Which of the 11 crystals that contain antimony has a Debye temperature of 386.83 K, to within 8.00 K? The Debye temperature is calculated for one candidate at a time with PET-OMAD-S in UPET 0.3.1. The table below gives the known mean atomic mass of every candidate.

| candidate | structure | mean atomic mass (u) |
|---|---|---|
| GaIn4Sb3AsP | Cm | 100.02 |
| Ga5SbAs4 | Imm2 | 77.01 |
| In6SbAs5 | Cm | 98.77 |
| Al5SbAsP3 | R3m | 42.45 |
| PdPtSbAs | P3m1 | 124.55 |
| AlB2SbP2 | P3m1 | 38.72 |
| CsSb2 | cubic Laves | 125.48 |
| CaMg2Sb2 | P-3m1 | 66.44 |
| AlIn4Sb4As | R3m | 104.82 |
| AlIn7Sb3As2P3 | Pm | 89.92 |
| GaIn2Sb3 | P3m1 | 110.77 |

For crystals that contain antimony, earlier calculations indicate that a lower Debye temperature mostly accompanies a higher mean atomic mass. The candidates are ranked accordingly.

The search starts with PdPtSbAs. Its Debye temperature comes out at 162.25 K.

Since the value is too low, CaMg2Sb2 is tried next because of its lower mean atomic mass of 66.44 u. Its result is 281.32 K.

As the value falls short of the target, a crystal with a lower mean atomic mass is chosen next. This is AlB2SbP2, at 38.72 u, and the result is 516.76 K.

Since the value is too high, Al5SbAsP3 is tried next because of its higher mean atomic mass of 42.45 u. Its result is 392.10 K.

That matches the target within the tolerance, and the search stops.